### Adjusting biaxial strain in the (111) plane to reach a set in-plane stress for BeO (zinc blende)

For BeO (zinc blende), the biaxial strain in the (111) plane giving an in-plane stress of -4.0 GPa within 0.9 GPa is sought by calculation (PBE, VASP 6.6.1). Only the following settings are open for runs: -1.6, -0.8, +0.8 and +1.6 %.

Run 1, at -1.6 %, gives -9.2 GPa. So far the value is too low. The next run uses +0.8 %, chosen because more stretching needs more tensile stress. It gives 4.1 GPa. From a linear estimate through the last two points, the target lies at about -0.66 %. The nearest setting available is -0.8 %, which gives -4.4 GPa. That meets the target -4.0 GPa within tolerance. Search stopped after three runs.